The question here is at which biaxial strain in the (0001) plane the in-plane stress of NbFeS4 (P-6m2) reaches −3.196 GPa, to within 0.300 GPa. We answer it with PBE+D3(BJ) calculations in VASP. Keep in mind that the search is limited to the settings -1.5, -0.75, +0.75 and +1.5 %, because runs can only be carried out at these.

The first run, at −0.75 %, gives −1.533 GPa.

The result so far is too high. Since more stretching needs more tensile stress, the next setting should lie on the side that corrects this, so we ran −1.5 %, which gave −3.214 GPa.

This meets the target within the tolerance, and the search stops here. All together, two runs were made.